Films with (100) faces screened for a target ionisation energy

Calculations with PBE in VASP are used to search 10 films with (100) faces. The target is an ionisation energy of 5.500 eV, with a tolerance of 0.100 eV. One candidate is calculated at a time. The band gap of each candidate is known from earlier calculations. The values are listed below.

| candidate | crystal structure | film | band gap (eV) |
|---|---|---|---|
| Rb2S3(100) | Cmc2_1 | 3.8 Å | 1.557 |
| ZnSiO3(100) | C2/m | 19.9 Å | 1.416 |
| MgZn2SeS2(100) | I-4m2 | 4.0 Å | 2.657 |
| Ga2O3(100) | C2/m | 6.1 Å | 2.043 |
| SnPbSe2(100) | P4/nmm | 8.7 Å | 0.836 |
| Al3B2P5(100) | Imm2 | 7.2 Å | 0.955 |
| Na2La2Sb2O(100) | Imm2 | 4.7 Å | 1.058 |
| AlIn2AsP2(100) | Imm2 | 4.2 Å | 1.910 |
| TiO2(100) | rutile | 13.9 Å | 2.172 |
| NaBiS2(100) | Fdd2 | 10.2 Å | 1.038 |

Among films with (100) faces, a larger band gap mostly goes with a higher ionisation energy. We use this to guide the search. The first candidate is SnPbSe2(100). Its ionisation energy comes out as 4.456 eV. This is too low. The next candidate should have a larger band gap. We take Rb2S3(100), with a band gap of 1.557 eV. It gives 4.481 eV. The value is too low. A larger band gap is called for, so Ga2O3(100) comes next (2.043 eV). The result is 7.034 eV. A straight line through the two latest results suggests a band gap of about 1.751 eV. Since AlIn2AsP2(100) lies nearest, at 1.910 eV, it is calculated next. The value is 5.494 eV. The search is complete after four runs. This is the crystal sought.